Which of 11 crystals that contain zinc has a formation energy of -0.474 eV/atom, to within 0.060 eV/atom? To answer this, the formation energy is calculated candidate by candidate with MACE-MPA-0, using MACE.

The following table lists the volume per atom of each candidate, as known from earlier calculations.

```
candidate,volume per atom (Å³)
Zn2SeO (P3m1),17.70
HfZnO3 (R-3),11.89
Mg2ZnCdO4 (Imm2),10.93
MgZn3S4 (Pmm2),20.92
MgZn5Se6 (P3m1),24.32
ZnPb6S7 (R-3m),25.52
ZnCd5O6 (C2/m),13.03
Zn3Se2S (R3),22.60
YZnPt (I4mm),19.78
Zn3Sb2P4 (P-43m),23.94
ZnGeSnO4 (Pmma),13.50
```

Since earlier results for crystals that contain zinc show a higher formation energy mostly accompanying a larger volume per atom, this relation serves as a guide in the search. For Zn2SeO, with which the search opens, the result is -0.950 eV/atom. Since the result lies below the target, we turn to a crystal with a larger volume per atom, namely MgZn3S4 at 20.92 Å³. It gives -0.960 eV/atom. Against the expectation, the value for MgZn3S4 lies further from the target, which shows that the volume per atom does not determine the outcome by itself. We proceed with the search. Because the last result is too low, we move to MgZn5Se6, whose volume per atom of 24.32 Å³ is larger. The calculation yields -0.809 eV/atom. This is too low, so the next candidate should have a larger volume per atom. We choose ZnPb6S7, whose volume per atom is 25.52 Å³, and obtain -0.499 eV/atom. The crystal therefore matches the target within the tolerance and is the one the search was looking for.